Calculations in CP2K 2026.2 with rev-vdW-DF2 are used here. They should find the biaxial strain in the (001) plane at which Al3InN4 (Pm) reaches a minimum direct gap of 2.094 eV, within 0.007 eV. The geometry was not relaxed here. That step used PBEsol beforehand. The choice of settings is fixed. Calculations can be done at 0, +1, +2 and +3 %, and at no other values.

Run one is at +2 %. It yields 2.046 eV.

Too low, then. With one run, the direction is not yet clear. We try +1 % next and get 2.091 eV.

That is close enough to 2.094 eV. The search stops after two runs.